### Finding the biaxial strain in the (0001) plane at which ZnO (wurtzite) reaches a target density

For ZnO (wurtzite), we look for the biaxial strain in the (0001) plane that brings the density to 5.82 g/cm³, allowing a deviation of 0.01 g/cm³, and we do so by running PET-MAD-S 1.6 calculations in UPET. We should keep in mind that runs are possible only at -2.4, -1.6, -0.8 and 0 %.

We begin at 0 %, where the calculation yields 5.73 g/cm³. We know that stretching a crystal usually lowers its density. With the current value too low, this points us toward -0.8 %, and the run there gives 5.77 g/cm³. A straight line through the last two runs reaches the target at about -1.80 %. The nearest available setting is -1.6 %, which gives 5.82 g/cm³. The target is met at -1.6 % with 5.82 g/cm³, and the search has taken three runs.